Selecting one of the crystals of space group R3m by its density

Goal: among 15 crystals of space group R3m, find one with a density of 5.502 g/cm³ within 0.200 g/cm³. The density is computed with PET-OMAD-S in UPET for one candidate after another. Known values of the mean atomic mass for all candidates:

```
candidate     mean atomic mass (u)
Ga5Sb2As3                    81.69
NiIrRu2Si8                   56.48
GaIn3P4                      67.26
AgSbSeS                      85.17
GeSnPCl                      64.44
AlGaB2N4                     21.79
NaAgBrCl                     61.55
Zn4HgTe2Se2S                 90.73
AlBAsN                       31.68
Zn3HgSe4                     89.08
Tl4TeSeC2                   131.01
Ti2Ta2NbC5                   61.06
Si3Sn2C3                     44.71
Al4As3P                      45.46
GaInAsP                      72.61
```

I picked the candidate using earlier results for crystals of space group R3m, where the density is mostly higher when the mean atomic mass is higher.

1. Starting with NaAgBrCl, I obtain a density of 4.495 g/cm³.
2. That is too low, so the next candidate should have a higher mean atomic mass. I chose Ga5Sb2As3, whose mean atomic mass is 81.69 u. It gives 5.430 g/cm³.

That matches the target of 5.502 g/cm³, and the search ends after two runs.